### WMo3S8 (Imm2): adjusting biaxial strain in the (010) plane to reach a target volume per atom

The aim is to find the biaxial strain in the (010) plane at which WMo3S8 (Imm2) has a volume per atom of 17.208 Å³, to within 0.030 Å³. The runs use PBE+D3(BJ) in GPAW. The settings available for the runs are -1.5, -1, -0.5 and 0 %, and no others.

The first run, at 0 %, gives 17.295 Å³.

The value so far is too high. Since stretching a crystal usually gives it more volume, we move to −1 %, which gives 17.010 Å³.

The linear estimate from the last two runs puts the target near −0.31 %. We run at −0.5 %, the closest setting available, and get 17.152 Å³.

The search stops here. The results for −0.5 % and 0 %, adjacent settings, enclose the target of 17.208 Å³, but neither is close enough. We record −0.5 %, with 17.152 Å³, as the closest, and estimate by linear interpolation that the target would be reached at about −0.30 %.